## Selection of a crystal by minimum direct gap among crystals of space group P3m1 that contain sulfur

Among 14 crystals of space group P3m1 that contain sulfur, one with a minimum direct gap of 1.5 eV (tolerance 0.1 eV) is sought. Each candidate is calculated in turn at the HSEsol level in VASP. The calculations were performed on structures previously relaxed with PBE+D3(BJ).

The mean atomic mass of each candidate is already known and is listed below.

| candidate | mean atomic mass (u) |
|---|---|
| ZrHf2SeS5 | 76.39 |
| ZrSeS | 67.42 |
| In4TeSe2S | 97.11 |
| WMoSe2S2 | 83.64 |
| LiScS2 | 29.00 |
| ZrSn3Se4S4 | 74.29 |
| SiSeS | 46.37 |
| Sn2SeS3 | 68.76 |
| Ga4TeSe2S | 74.56 |
| Ga3InSe2S2 | 68.26 |
| In4Te2SeS | 103.19 |
| WMoSeS3 | 75.82 |
| ScGaS3 | 42.17 |
| Sn3Se5S | 87.01 |

Earlier results for crystals of space group P3m1 that contain sulfur show that those with a higher mean atomic mass mostly have a smaller minimum direct gap. This guides the choice of candidates. Starting with SiSeS, the result is 2.2 eV. Too high. Moving to a higher mean atomic mass, the next run is ZrSn3Se4S4 (mean atomic mass 74.29 u), with a result of 1.5 eV. Result: ZrSn3Se4S4, with 1.5 eV. The target of 1.5 eV is met after two runs.